Which of the crystals with the wurtzite structure has the wanted band gap

Among 8 crystals with the wurtzite structure, one with a band gap of 0.91 eV, within 0.07 eV, is wanted. Calculations with PBE+D3(BJ) in VASP 6.6.1 treat one candidate at a time.

The mean nearest-neighbour distance of each candidate has been calculated before. The table that follows reports these results.

\begin{tabular}{lr}
\hline
candidate & mean nearest-neighbour distance (Å) \\
\hline
CuI & 2.58 \\
HgS & 2.56 \\
BiSe & 2.88 \\
GaAs & 2.46 \\
AlAs & 2.45 \\
BeTe & 2.42 \\
InAs & 2.65 \\
GaSb & 2.65 \\
\hline
\end{tabular}

Among crystals with the wurtzite structure, a larger mean nearest-neighbour distance has in earlier results mostly gone together with a smaller band gap. The search draws on this tendency.

1. A first calculation for AlAs gives a band gap of 1.71 eV.
2. Since the value is too high, the next candidate should have a larger mean nearest-neighbour distance. For InAs (2.65 Å), the result is 0.00 eV.
3. A straight line through the last two results puts the target at a mean nearest-neighbour distance of about 2.54 Å. Among the remaining candidates, HgS comes nearest with 2.56 Å, and it gives 0.00 eV.
4. The value lies below the target. A smaller mean nearest-neighbour distance is called for, and GaAs, at 2.46 Å, gives 0.41 eV.

After four runs, the search has not found the wanted crystal. The results and the guiding rule place its mean nearest-neighbour distance between 2.45 Å and 2.46 Å, with 0.91 eV as the aim. No untried candidate falls in this interval. The nearest value came from GaAs, with 0.41 eV.